We ask at which pressure the lattice parameter a of CoCuAg2 (Pmm2) reaches 2.7291 Å, within 0.0030 Å. EAM calculations in LAMMPS 22 Jul 2025 answer this. Calculations are available only at 0, 3, 6, 9 and 12 GPa.

Run one uses 0 GPa and gives 2.7464 Å. The value so far is too high. Since pressure usually shortens the lattice parameters, the next run uses 6 GPa. It gives 2.7097 Å. Drawing a straight line through the last two results points to about 2.8 GPa. At the nearest setting, 3 GPa, the result is 2.7275 Å. The result lies within the tolerance. The search ends after three runs.